Which of 12 films with (100) faces has an electron affinity of 1.55 eV, to within 0.10 eV? To answer this, candidates are calculated one after another with HSE06@PBE, using GPAW. Before the present calculations, PBEsol had been used to relax the crystal structures. The table below records the band gap of the candidates, taken from earlier calculations.

\begin{tabular}{lrrr}
\hline
candidate & crystal structure & film & band gap (eV) \\
\hline
SnSiO4(100) & Pmn2\_1 & 5.9 Å & 3.106 \\
Al5As3P2(100) & Imm2 & 7.9 Å & 1.947 \\
ZrHfO4(100) & Pmmn & 5.4 Å & 4.323 \\
BaTa2O6(100) & Pbam & 6.1 Å & 4.769 \\
Te8S(100) & C2 & 14.7 Å & 0.925 \\
AlGaInAs3(100) & Imm2 & 4.1 Å & 2.138 \\
LiGaSeS(100) & Pmn2\_1 & 9.7 Å & 2.949 \\
Pb5Te2Se3(100) & C2/m & 12.7 Å & 1.358 \\
SrBrF(100) & P4/nmm & 8.4 Å & 5.449 \\
MgSiO3(100) & C2/m & 6.2 Å & 6.705 \\
Sr2MgB2S6(100) & C2/m & 14.5 Å & 2.559 \\
GePbSeS(100) & Pmn2\_1 & 8.0 Å & 1.384 \\
\hline
\end{tabular}

The choice among the candidates draws on earlier results for films with (100) faces, in which those with a larger band gap mostly have a smaller electron affinity. The first candidate is Pb5Te2Se3(100), whose electron affinity comes out as 3.70 eV. The last result is too high, so a crystal with a larger band gap was taken next: ZrHfO4(100), with a band gap of 4.323 eV. It gave 1.51 eV. The result matches the target of 1.55 eV, so this is the crystal that was looked for.